### Tuning the band gap of ZrCl4 (P2/c) by pressure

Problem: for ZrCl4 (P2/c), which pressure brings the band gap to 5.67 eV within 0.04 eV? Each trial is a GLLB-SC calculation in GPAW 26.7.0. The structures had been relaxed beforehand with a different method, r2SCAN+D3(BJ). The search is restricted to 0, 1.5, 3 and 6 GPa, since no other settings can be run.

At 0 GPa, the first run gives 5.98 eV.

Too high already at the end setting: this leaves only the settings on one side. Trying 3 GPa next gives 5.47 eV.

A straight line through the last two runs reaches the target at about 1.8 GPa. The nearest available setting is 1.5 GPa, which gives 5.68 eV.

Close enough to 5.67 eV, within the tolerance. Done.